## Which strain along [1-100] under uniaxial stress gives Li2TaNbO6 (R3) the right density

So, for Li2TaNbO6 (R3): which strain along [1-100] under uniaxial stress brings its density to 5.900 g/cm³, to within 0.008 g/cm³? We'll work it out with PBEsol, using VASP 6.6.1. We can only run it at 0, +1.5, +3 and +4.5 %, so those are the settings to pick from.

We start at 0 % and get 6.062 g/cm³. We know that stretching a crystal usually lowers its density. With the current value too high, the sensible next step is +1.5 %, and that gives 6.010 g/cm³. If you draw a straight line through the last two points, it reaches the target near +4.7 %. So we go to +4.5 %, the closest available, and get 5.904 g/cm³. So we're within the tolerance, and that ends the search.